Looking for the share of V replaced by Nb that gives HfV3O8 (Pmmm) the wanted formation energy

At which share of V replaced by Nb does the formation energy of HfV3O8 (Pmmm) come to -2.735 eV/atom, give or take 0.007 eV/atom? We answer this with PBEsol runs in SIESTA 5.4.2. The available settings are limited to 0, 33.3, 66.7 and 100 %, and the answer must be sought among these.

First run at 33.3 %: -2.825 eV/atom. Too low so far. To see which direction helps, a second run at 66.7 %: -2.868 eV/atom. The last step went the wrong way, so next is 0 %, on the other side. It gives -2.739 eV/atom. This falls within the tolerance of the target, and the search ends after three runs.